Screening crystals of space group R3m that contain oxygen by band gap

Which of these 10 crystals of space group R3m that contain oxygen has a band gap of 4.8 eV, within 0.2 eV? We find out by calculating one candidate after another with LDA in Quantum ESPRESSO 7.5.

Known beforehand, the mean atomic mass of the candidates:

```
candidate	mean atomic mass (u)
ZnCdO2	52.4
RuAsO3	44.8
HfSi3O8	32.6
ZnAlGaO4	32.3
BaTiO3	46.6
Si3SnO8	27.6
AlInO3	38.0
Sc3PO7	25.3
MgScGaO4	29.0
ScZnGaO4	34.9
```

Earlier results for crystals of space group R3m that contain oxygen show that those with a higher mean atomic mass mostly have a smaller band gap. That guides the choice here. The first crystal calculated is MgScGaO4. Result: 3.4 eV. The value falls short. A lower mean atomic mass should help, so Sc3PO7, at 25.3 u. It gives 4.7 eV. This is the crystal that was sought, with a value matching 4.8 eV.